## Searching crystals that contain titanium for a given volume per atom

Using PBE in VASP 6.6.1, we calculate the volume per atom of 11 crystals that contain titanium one after the other until one reaches 8.59 Å³ within 0.80 Å³. Before any calculation, we have the mean atomic mass of every candidate, as follows.

```
candidate         structure  mean atomic mass (u)
TiPbO4               P4/mmm                  53.2
Ti3Se              P6_3/mmc                  55.6
TiNbTe3    cubic perovskite                 104.7
TiC2                   Fddd                  24.0
TiPbO4                 Cmmm                  53.2
TiH6                  Pm-3m                   7.7
Ti4Ta                 Im-3m                  74.5
SrTi2O4                Cmcm                  35.3
TiAl            zinc blende                  37.4
TiBH                   Imma                  19.9
Ti3W                 I4/mmm                  81.9
```

For crystals that contain titanium, previous results indicate that mean atomic mass and volume per atom mostly rise together, so that a higher mean atomic mass points to a larger volume per atom. This serves as a guide in the search.

A first calculation, for TiPbO4 (Cmmm), returns 12.85 Å³.

Since the result exceeds the target, the next candidate has a lower mean atomic mass. We take TiAl (37.4 u) and find 27.35 Å³.

Here TiAl departs from the expected trend and moves away from the target, so more than the mean atomic mass matters. The search continues. We are above the target and move to TiBH, whose mean atomic mass of 19.9 u is lower. This gives 8.44 Å³.

This is the crystal the search looks for, and the search ends after three runs.